**Step by step: choosing the share of Fe replaced by Co for a wanted lattice parameter a in FeNiB (Fmmm)**

Our goal was a lattice parameter a of 4.1956 Å, within 0.0020 Å, for FeNiB (Fmmm). The question was which share of Fe replaced by Co gave this, and we found out by calculation with PET-OMat-S in UPET 0.3.1. We restricted ourselves to 0, 25, 50, 75 and 100 %, because no calculations could be carried out at any other setting.

As a starting point we chose 0 %. The result was 4.1867 Å. We had started at one end of the range, and the result there was already too low. Because no setting lay further out on that side, the search could only continue in the other direction. The next run used 25 % and returned 4.1966 Å. That was close enough, and the search ended here.